Target: a maximum zone-centre phonon frequency without LO shift of 395.72 cm⁻¹, within 8.00 cm⁻¹. Candidates: 12 crystals of space group Pmn2_1. Each is calculated in turn with PET-OMat-S in UPET.

Each candidate's bulk modulus is already known from earlier calculations, as listed below.

| candidate | bulk modulus (GPa) |
|---|---|
| CoCuGe2 | 121.0 |
| TaNiSi2 | 178.7 |
| TiNiSiGe | 132.0 |
| HfNiSi2 | 145.6 |
| NiRuGe2 | 156.3 |
| VCo2MoSi2 | 218.7 |
| AuPdGe2 | 97.9 |
| IrRuSiGe | 199.9 |
| NiPtGe | 151.9 |
| InCoAgSb | 66.2 |
| HfVSi2 | 160.9 |
| ScNbSi2 | 135.0 |

For crystals of space group Pmn2_1, earlier results link a higher bulk modulus to a higher maximum zone-centre phonon frequency without LO shift in most cases, which helps pick the next candidate. The search starts with CoCuGe2, which gives 255.74 cm⁻¹. Since the value is too low, TaNiSi2 is tried next for its higher bulk modulus of 178.7 GPa. It gives 407.67 cm⁻¹. The last two results, joined by a straight line, reach the target at a bulk modulus of about 174.2 GPa. Of those left, HfVSi2 (160.9 GPa) is closest. It gives 436.01 cm⁻¹. The result of HfVSi2 is further from the target, not closer. So more than the bulk modulus is at work. The search goes on. Since the value is too high, ScNbSi2 is tried next for its lower bulk modulus of 135.0 GPa. It gives 402.57 cm⁻¹. A match. Search finished after four runs.